Which pressure brings the band gap of Al2AsP (Cm) to 2.78 eV, within 0.01 eV? Calculations with PBE0, carried out in VASP, settle this. The crystal structures had been relaxed beforehand with a different method, PBEsol. The available runs are limited to 0, 1.5, 3 and 6 GPa.

At 0 GPa, the calculation yields 2.82 eV. With the first run at the edge of the range and its value too high, one side of the range is closed. The next run is at 3 GPa. Its value is 2.76 eV. A linear estimate from the last two runs puts the target near 2.0 GPa. We run at 1.5 GPa, the closest available setting, and obtain 2.79 eV. This value is close enough to the target of 2.78 eV. No further run is needed.